Search among films with (11-20) faces for a chosen work function

This entry searches 13 films with (11-20) faces for a work function of 4.5 eV, within 0.1 eV. Each candidate is calculated in turn with PBE in VASP 6.6.1.

For each candidate, the mean nearest-neighbour distance is known from earlier calculations. The values follow.

| candidate | crystal structure | film | mean nearest-neighbour distance (Å) |
|---|---|---|---|
| InAg3(11-20) | P-6m2 | 9.2 Å | 2.8587 |
| Ni(11-20) | hcp | 3.7 Å | 2.3388 |
| HfTiN2(11-20) | P-6m2 | 7.6 Å | 2.0796 |
| Al2NiAg(11-20) | R3m | 8.6 Å | 2.5322 |
| B2PN(11-20) | R3m | 10.2 Å | 1.6451 |
| Al3B2As3P2(11-20) | R3m | 5.6 Å | 2.1533 |
| SrZnAlSi2(11-20) | P3m1 | 8.3 Å | 2.6083 |
| NbSiC2(11-20) | R3m | 4.8 Å | 1.8945 |
| VB2(11-20) | P6/mmm | 9.0 Å | 1.9015 |
| ZrTe(11-20) | WC type | 11.4 Å | 2.9011 |
| MnCrTe2(11-20) | P-3m1 | 8.4 Å | 2.7399 |
| WSiC2(11-20) | R3m | 4.7 Å | 1.8759 |
| Sn2SbCl(11-20) | R-3m | 6.7 Å | 2.9446 |

The choice is guided by earlier results for films with (11-20) faces. In these, a larger mean nearest-neighbour distance mostly comes with a smaller work function.

First candidate: MnCrTe2(11-20), with a work function of 4.3 eV.

This is too low. A crystal with a smaller mean nearest-neighbour distance is next: SrZnAlSi2(11-20), with 2.6083 Å. It gives 4.0 eV.

SrZnAlSi2(11-20) did not behave as the rule of thumb expects. Its result went further from the target. So the mean nearest-neighbour distance alone does not decide. Since we fell short, the next choice is HfTiN2(11-20), with a smaller mean nearest-neighbour distance of 2.0796 Å. Its result is 3.8 eV.

The result for HfTiN2(11-20) moved away from the target, against the rule of thumb. The mean nearest-neighbour distance is not all that counts. To raise the result, B2PN(11-20) is taken next, with a smaller mean nearest-neighbour distance of 1.6451 Å. It gives 4.7 eV.

By a straight line through the last two results, the target lies at a mean nearest-neighbour distance of about 1.7417 Å. Among those not yet calculated, WSiC2(11-20) is closest, with 1.8759 Å. Its result is 4.6 eV.

That is close enough to 4.5 eV. This crystal is the one looked for.